This search targets a strain normal to the plane of -0.40 % (within 0.08 %) for MnSiN2 (Pna2_1), varying the biaxial strain in the (010) plane. All runs use r2SCAN in VASP. Runs can be performed at -1, -0.5, +0.5 and +1 %, but not at any intermediate setting.

We start at -0.5 %, which gives 0.44 %.
Given that a crystal that is stretched in a plane usually gets thinner across it, we step from a result that is too high to +1 %. There we find -0.81 %.
Fitting a straight line to the last two runs gives about +0.51 %. Running at +0.5 %, the nearest setting, yields -0.43 %.
This lies within the tolerance, which completes the search.